Which strain along [001] under uniaxial stress gives Ni3Sb (Pmmn) the wanted mean nearest-neighbour distance

Calculations with PBE in VASP 6.6.1 determine at which strain along [001] under uniaxial stress the mean nearest-neighbour distance of Ni3Sb (Pmmn) reaches 2.578 Å, to within 0.002 Å. No setting other than -2, -1, 0, +1 and +2 % can be run.

The first run, at 0 %, gives 2.591 Å. So far the result is too high. Because stretching a crystal usually moves its atoms apart, the search moves to -1 %. The result there is 2.578 Å. That result meets the target of 2.578 Å within the tolerance. The search stops after two runs.